The question was which biaxial strain in the (001) plane gave Si3Ge5 (Cm) a volume per atom of 20.25 Å³, within 0.07 Å³. It was answered with calculations using Tersoff in LAMMPS. Calculations could be carried out only at -4.5, -3, -1.5 and 0 %.

Starting at 0 %, the calculated value was 21.60 Å³. At this point the result was too high. It is known that stretching a crystal usually gives it more volume. The search therefore moved to -1.5 %, which gave 21.15 Å³. The last two runs, joined by a straight line, pointed to about -4.5 %. At -4.5 %, the closest available setting, the result was 20.29 Å³. With the result within the tolerance around the target of 20.25 Å³, the search was complete after three runs.